Among 14 crystals of four elements, I looked for one with a density of 7.00 g/cm³ to within 0.20 g/cm³, running PBE in CP2K on one candidate after the other.

The mean atomic mass is already known for every candidate and is listed below.

| candidate | mean atomic mass (u) |
|---|---|
| ZrNbSi2N4 (Cmmm) | 37.0 |
| BaCaCu2Se4 (P4/mmm) | 77.5 |
| Li2ZnSnS4 (Pmn2_1) | 40.8 |
| GaIn5As3P3 (Cm) | 80.1 |
| Ti2V2Si3Ge (Pm) | 44.3 |
| TiSiCO6 (P2) | 20.4 |
| Sn2Pb2Te3Se (Pmmm) | 139.2 |
| Nb2BiSbS4 (P-3m1) | 80.6 |
| ZrTiNbN3 (Imm2) | 45.7 |
| Zn2SiSnN4 (Pc) | 41.7 |
| VGaGeC (R3m) | 51.3 |
| Ga2Tl2Te3S (Cmcm) | 120.4 |
| In2BAs2P (I-4m2) | 70.2 |
| AlGaPN (Pc) | 35.4 |

For crystals of four elements, earlier results link a higher mean atomic mass to a higher density in most cases. This is used to pick the next candidate. For Ga2Tl2Te3S, the first candidate, the result is 6.41 g/cm³. That is too low, so the next pick has a higher mean atomic mass: Sn2Pb2Te3Se, with 139.2 u. It gives 6.98 g/cm³. This is close enough to 7.00 g/cm³, and the search ends here after two runs.